## Finding the pressure that gives a target mean nearest-neighbour distance for TaGaNi3Cu3 (Pmmm)

For TaGaNi3Cu3 (Pmmm), I searched for the pressure that gives a mean nearest-neighbour distance of 2.4897 Å within 0.0030 Å, using optB88-vdW in SIESTA 5.4.2. Only 0, 4, 8 and 12 GPa can be run, and nothing in between.

First run, at 12 GPa: 2.4740 Å. The last value is too low, and pressure usually brings the atoms closer together. The next setting is therefore 8 GPa, with a result of 2.4903 Å. The target was 2.4897 Å, and this result is within the tolerance, which ends the search. The exact value 2.4897 Å lies at about 8.15 GPa, by interpolation between runs.